The task in this exercise is to find the biaxial strain in the (001) plane that brings the strain normal to the plane of HfTiO4 (Pnc2) to −1.5 %, to within 0.3 %, using PBEsol as implemented in SIESTA. Calculations are available only at the following settings: -2.4, -1.2, +1.2 and +2.4 %.

To start, we try +2.4 %, which gives −2.4 %. So far the result is too low. We know that a crystal that is stretched in a plane usually gets thinner across it. Following that, the next run uses −1.2 % and yields 1.4 %. Drawing a straight line through the last two points gives an estimate of about +1.5 %. We run the nearest setting, +1.2 %, and get −1.3 %. This is within the tolerance, so the search ends.